**Volume per atom of BiCl3 (ReO3 type) as a function of biaxial strain in the (001) plane**

Target: a volume per atom of 37.948 Å³ (tolerance 0.100 Å³) for BiCl3 (ReO3 type), adjusted through the biaxial strain in the (001) plane. Method: PET-MAD-S 1.6, UPET. Within this data set, the setting takes the values -2, -1, 0, +1 and +2 % only.

The initial calculation at +1 % yields 40.107 Å³. The value obtained so far is too high, and stretching a crystal usually gives it more volume. The search therefore moved to -1 %, where the result is 38.672 Å³. The last two results, connected by a straight line, meet the target at about -2.0 %. At -2 %, the closest available setting, the result is 37.959 Å³. This is within the tolerance, and the search ends after three runs.